### Setting the volume per atom of MoSnO4 (Cmmm) by biaxial strain in the (001) plane

At what biaxial strain in the (001) plane does the volume per atom of MoSnO4 (Cmmm) reach 12.425 Å³, within 0.010 Å³? Calculations with MACE-MPA-0 in MACE 0.3.16 answer this. The available settings are 0, +0.5, +1 and +1.5 %. No others can be computed.

We start at +1 % and get 12.486 Å³. The value so far is too high. Since stretching a crystal usually gives it more volume, the next setting is 0 %. It gives 12.359 Å³. By a linear estimate, the target lies at about +0.52 %. The closest available setting is +0.5 %, and it gives 12.422 Å³. This is within the tolerance. The search ends.